**Searching crystals of space group Fm-3m for a crystal with a given formation energy**

Target: a formation energy of −2.13 eV/atom, within 0.03 eV/atom, among 12 crystals of space group Fm-3m. Each candidate is calculated with PET-OMat-S+D3(BJ) in UPET, one after the other. Each candidate's mean atomic mass is available in advance and appears in the table below.

| candidate | mean atomic mass (u) |
|---|---|
| Cs2InAgBr6 | 96.79 |
| Cs2GePbBr6 | 102.51 |
| Ag2SnBr6 | 90.43 |
| Cs2GePbI6 | 130.71 |
| Cs2AgBiCl6 | 79.54 |
| Cs2SnBr6 | 95.99 |
| Cs2LiBiCl6 | 69.44 |
| Rb2ScTlCl6 | 63.30 |
| Cs2NaBiCl6 | 71.05 |
| Ca6SbAsN2 | 46.52 |
| Cs2InAgCl6 | 70.12 |
| Cs2GePbCl6 | 75.84 |

In crystals of space group Fm-3m, the formation energy is mostly higher when the mean atomic mass is higher, as earlier results show. The search uses this trend to pick candidates.

Calculation of Cs2LiBiCl6 comes first and gives −1.90 eV/atom. The result is too high, so the next candidate has a lower mean atomic mass: Rb2ScTlCl6, with 63.30 u. It gives −2.11 eV/atom. With this value inside the tolerance, the crystal is the one sought, and the workflow finishes after two runs.